Among 9 crystals of space group Pm, we look for one with a band gap of 2.95 eV within 0.10 eV, calculating the band gap with optB86b-vdW in VASP for one candidate at a time. The crystal structures come from an earlier relaxation with PBEsol. For all candidates, the mean atomic mass is known in advance, as the following table shows.

| candidate | mean atomic mass (u) |
|---|---|
| HfSi4GeN8 | 33.97 |
| MnAl5Co2NiPt | 56.15 |
| Zr2TiPb3O9 | 66.39 |
| Al3BN4 | 18.47 |
| Si3Ge3N8 | 29.59 |
| ZrTi3Si3Ge | 48.96 |
| Pb2SeSO6 | 62.14 |
| NbMo3As4 | 85.06 |
| Si4Ge2SnC | 48.54 |

The choice follows a trend from earlier results for crystals of space group Pm: where the mean atomic mass is higher, the band gap is mostly smaller.

We calculate Si3Ge3N8 first and obtain 3.30 eV. We continue with HfSi4GeN8, whose mean atomic mass is higher at 33.97 u, because the last result is too high. This yields 2.91 eV. This crystal meets the target of 2.95 eV, and the search stops.